Selecting among crystals of three elements by transverse speed of sound

The question is which of 10 crystals of three elements has a transverse speed of sound of 2.36 km/s, within 0.10 km/s. The transverse speed of sound is calculated with PET-MAD-S 1.6 in UPET 0.3.1, for one candidate at a time. Earlier calculations give the mean nearest-neighbour distance for every candidate. They are listed below.

| candidate | structure | mean nearest-neighbour distance (Å) |
|---|---|---|
| TaWSi4 | C2/m | 2.63 |
| Hf4CdPt | C2/m | 2.92 |
| Mg6Se5S | P3m1 | 2.54 |
| Hf3CuN4 | Pm-3m | 2.23 |
| Ti3PtS8 | R-3m | 2.41 |
| K4Se5S | Cm | 2.70 |
| TiAl6W | P4/mmm | 2.68 |
| HgZnTe2 | P6_3mc | 2.70 |
| Al4AsP3 | R3m | 2.38 |
| Ta3NbC4 | I4/mmm | 2.22 |

The choice is guided by earlier results. For crystals of three elements, those with a larger mean nearest-neighbour distance mostly show a lower transverse speed of sound.

The first calculation is for K4Se5S. Its transverse speed of sound is 1.70 km/s.

This is too low. So the next candidate should have a smaller mean nearest-neighbour distance. It is Mg6Se5S, with a mean nearest-neighbour distance of 2.54 Å. It gives 2.38 km/s.

That matches the target. No further crystal needs to be checked.